How to pick, from crystals that contain rubidium, a crystal with a given volume per atom

The task is to pick out, from 16 crystals that contain rubidium, one that has a volume per atom of 35.016 Å³ within 1.000 Å³. We calculate the volume per atom for a single candidate at a time with rSCAN, run in GPAW 26.7.0.

The table below gives the mean atomic mass of each candidate, a value we already know before the search begins.

| candidate | structure | mean atomic mass (u) |
|---|---|---|
| RbKTe | half-Heusler | 84.1 |
| RbLiSe | P4/nmm | 57.1 |
| RbMgF3 | cubic perovskite | 33.4 |
| Rb2TeBr6 | Fm-3m | 86.4 |
| RbBr | CsCl type | 82.7 |
| RbZnF3 | cubic perovskite | 41.6 |
| RbCl | CsCl type | 60.5 |
| Rb2Se | antifluorite | 83.3 |
| RbCdF3 | cubic perovskite | 51.0 |
| RbH | rock salt | 43.2 |
| Rb2Te | antifluorite | 99.5 |
| RbBr | rock salt | 82.7 |
| RbI | rock salt | 106.2 |
| RbCaF3 | cubic perovskite | 36.5 |
| Rb3KF4 | Pm-3m | 46.4 |
| RbF | rock salt | 52.2 |

For crystals that contain rubidium, earlier results suggest that a higher mean atomic mass usually goes together with a larger volume per atom. This gives us a useful hint about which candidate to try next. For RbH, the first candidate, the result is 26.729 Å³. This is too low, so we next try a crystal with a higher mean atomic mass: RbLiSe, whose mean atomic mass is 57.1 u. It gives 26.611 Å³. Contrary to the rule, RbLiSe takes us further from the target. Clearly the mean atomic mass alone does not decide the outcome, so we carry on. To bring the value up toward the target, we pick a crystal with a higher mean atomic mass, namely RbBr (CsCl type) with 82.7 u. It yields 34.954 Å³. Since this result falls within the tolerance, we have found the crystal that matches 35.016 Å³, after three runs.